### Looking through crystals of four elements for a set minimum direct gap

Here are 12 crystals of four elements. We want one whose minimum direct gap comes to 0.8 eV, within 0.1 eV. Candidates are calculated one after another with PBEsol in Quantum ESPRESSO.

The following table shows the formation energy of each candidate. These values come from earlier calculations.

| candidate | structure | formation energy (eV/atom) |
|---|---|---|
| Ca2NbAlO6 | P4/mmm | -3.02 |
| SrCaTi2O6 | R3m | -3.24 |
| YGa2In3N6 | Amm2 | -0.23 |
| GaInBN3 | P3m1 | -0.17 |
| Sc2Ga3InN6 | Pm | -0.71 |
| MgZn4Cd3O8 | Pm | -1.41 |
| La2AlGaO6 | P4/mmm | -3.07 |
| Li2Ag2I2O | I4/mmm | -0.84 |
| AlCo4CuSe8 | F-43m | -0.40 |
| K2PNO6 | Pm | -1.59 |
| Ba2ScNbO6 | Amm2 | -3.19 |
| Sc2CuAgCl8 | P-4 | -1.51 |

For crystals of four elements, the formation energy and the minimum direct gap tend to move in opposite directions. Earlier results show that a higher formation energy mostly means a smaller minimum direct gap. The search follows that hint.

1. The first candidate is La2AlGaO6. Its minimum direct gap comes out at 3.5 eV.
2. The result is too high. The next pick is GaInBN3, with a higher formation energy of -0.17 eV/atom. It returns 0.8 eV.

It lies within the tolerance, so this is the crystal that was sought. The search took two runs.